At which pressure does the lattice parameter c of Fe7Co4Ni3 (P4/mmm) come to 18.5838 Å, to within 0.0500 Å? Calculations with PBEsol in the unnamed code are used to find out. Runs are limited to 0, 4, 8 and 16 GPa.

Run 1 at 0 GPa gives 18.9025 Å. So far the value is too high. It is known that pressure usually shortens the lattice parameters. The next setting is therefore 4 GPa, which gives 18.7711 Å. A linear estimate from the last two points puts the target near 9.7 GPa. The run at 8 GPa, the closest available setting, gives 18.6632 Å. Continuing in the same direction, a run at 16 GPa gives 18.4379 Å. Of the available settings, 8 GPa and 16 GPa are neighbours whose results lie on either side of the target of 18.5838 Å, both outside the tolerance. 8 GPa gives the closest value, 18.6632 Å. The target would be reached at about 10.8 GPa on a straight line between the two results.

The following table lists all runs in chronological order.

```
pressure (GPa)    c (Å)
0               18.9025
4               18.7711
8               18.6632
16              18.4379
```